We want to find the pressure at which the mean nearest-neighbour distance of K4CdAs2 (R-3m) reaches 2.8446 Å, within 0.0080 Å. To answer this, we run calculations with PBEsol in GPAW. The calculations are possible at 0, 2, 4 and 6 GPa and at no other setting.

At 2 GPa, our first run yields 2.8958 Å.

The current value is too high, and pressure usually brings the atoms closer together. The next setting is therefore 6 GPa. It returns 2.8047 Å.

We fit a straight line to the last two runs and find the target at roughly 4.2 GPa. Running at 4 GPa, the nearest available setting, gives 2.8442 Å.

The search stops here, with three runs in total, because this value matches 2.8446 Å closely enough.